## Finding the biaxial strain in the (0001) plane that gives MnTe (NiAs type) the in-plane stress we want

For MnTe (NiAs type), we look for the biaxial strain in the (0001) plane that brings the in-plane stress to -0.739 GPa, within 0.100 GPa. Each run uses PBEsol in GPAW. The runs are limited to -2, -1, +1 and +2 %, and nothing in between.

The first run, at -2 %, gives -1.470 GPa.

Right now we are too low. Here the physics helps: more stretching needs more tensile stress. That points us to +1 %, which gives 0.696 GPa.

A straight line through the last two runs hits the target at about -1.0 %. The nearest setting we can use is -1 %, and it gives -0.720 GPa.

That is within the tolerance, so we stop here after three runs.